Finding the share of As replaced by P that gives GaAlAs2 (P-4m2) the wanted Debye temperature

At which share of As replaced by P does GaAlAs2 (P-4m2) have a Debye temperature of 378.2 K? We accept a deviation of 6.0 K. The calculations use PBE in the unnamed plane-wave code. Only the settings 0, 25, 50, 75 and 100 % can be used for the runs.

The search starts at 75 %, with a result of 434.4 K. Too high. With only one run, the direction is unknown. So we try 25 % next and get 374.8 K. The result is within the tolerance. The search is done. If we interpolate between the runs, we get exactly 378.2 K at about 27.9 %.